### Finding the biaxial strain in the (0001) plane at which CaMg2Sb2 (P-3m1) reaches a set mean nearest-neighbour distance

The task is to find the biaxial strain in the (0001) plane at which CaMg2Sb2 (P-3m1) has a mean nearest-neighbour distance of 2.8869 Å, within 0.0010 Å. The runs use PBEsol in GPAW 26.7.0. Only the following settings are available: -1.5, -1, -0.5 and 0 %.

The first run, at 0 %, gives 2.9137 Å. Next step: −0.5 %, chosen because the value is too high and stretching a crystal usually moves its atoms apart. This run gives 2.9045 Å.

The straight line through the last two points meets the target near −1.46 %. Next, then, is −1.5 %, with 2.8866 Å. This is within the tolerance, so the search ends here.